I ask which of 8 crystals that contain indium has a minimum direct gap of 4.6 eV, within 0.1 eV, and calculate the minimum direct gap for one candidate at a time with rSCAN in GPAW 26.7.0. The structures used here had been relaxed beforehand with HSE06, not with the method of the calculations themselves.

I list the candidates with their mean atomic mass, which is known in advance.

```
candidate,mean atomic mass (u)
Sc2In2P3F3 (C2),46.9
InAsF6 (R-3),38.0
InSbF6 (R-3),43.8
InPF6 (R-3),32.5
AlGaIn2N4 (Cmmm),47.8
InAsO3 (R3m),47.5
ScAlIn2N4 (Cmmm),44.7
YAlIn2N4 (Cmmm),50.2
```

Among crystals that contain indium, a higher mean atomic mass has mostly gone with a smaller minimum direct gap in earlier results. I let this guide which candidate to try. A first calculation, for YAlIn2N4, gives a minimum direct gap of 0.9 eV. The value falls short of the target. Next comes InAsF6, with a lower mean atomic mass of 38.0 u, and it gives 4.6 eV. The search is complete after two runs, since this is the crystal sought.